At which pressure does the lattice parameter c of YSc2Al2GaN6 (C2) reach 5.361 Å, within 0.002 Å? PBE calculations in Quantum ESPRESSO answer this. No setting other than 0, 2, 4 and 6 GPa can be run.

The run at 0 GPa comes first and returns 5.380 Å. The current result is too high. Because pressure usually shortens the lattice parameters, the step goes to 4 GPa. It gives 5.360 Å.

The result is close enough to 5.361 Å, and the search ends here. For exactly 5.361 Å, interpolation between the runs suggests about 3.80 GPa.